Target: density of 2.364 g/cm³ for BN (P6_3/mmc), within 0.006 g/cm³. Setting to vary: strain along [1-100] under uniaxial stress. Calculations with rev-vdW-DF2 in VASP. We can compute at -3, -1.5, 0, +1.5 and +3 % and at no other settings.

Run 1, at 0 %, gives 2.307 g/cm³. Value too low at this point. Stretching a crystal usually lowers its density, so we try -1.5 % next. The run gives 2.336 g/cm³.

From a straight line through the last two results: about -2.9 %. Nearest setting, -3 %, gives 2.367 g/cm³. Target met. -3 % gives 2.367 g/cm³. Total: three runs.